I sought, among 12 crystals of 5 elements, a crystal with a density of 2.4 g/cm³ within 0.2 g/cm³. The density was computed with MACE-MPA-0 in MACE 0.3.16, one candidate at a time.

To guide the search, I use the mean atomic mass, which is known for all candidates and given below.

| candidate | structure | mean atomic mass (u) |
|---|---|---|
| BaZrNbPbO6 | F-43m | 62 |
| Ti2TaNbCu2Ru2 | Pmm2 | 87 |
| AlGa2InP2N2 | Pm | 46 |
| CsLiTaNbO6 | R3m | 51 |
| BaNaCeSbO6 | F-43m | 52 |
| BaSrZnWO6 | F-43m | 57 |
| BaSrHfSnO6 | Pmmm | 62 |
| La3Y3TaNbSe14 | P1 | 94 |
| Hf2NbCr2MoN6 | Amm2 | 61 |
| Na2ScPCO7 | P2_1/m | 20 |
| KLaZrBiO6 | F-43m | 57 |
| ZrHfTiGeO8 | P2 | 43 |

For crystals of 5 elements, previous results indicate that the density is mostly higher when the mean atomic mass is higher. This tells me which candidate to take next.

A first calculation, for Ti2TaNbCu2Ru2, gives 9.6 g/cm³.

Too high. The next choice is therefore Na2ScPCO7, with a lower mean atomic mass of 20 u. Its result is 2.5 g/cm³.

This crystal is the one sought, and two runs were enough to find it.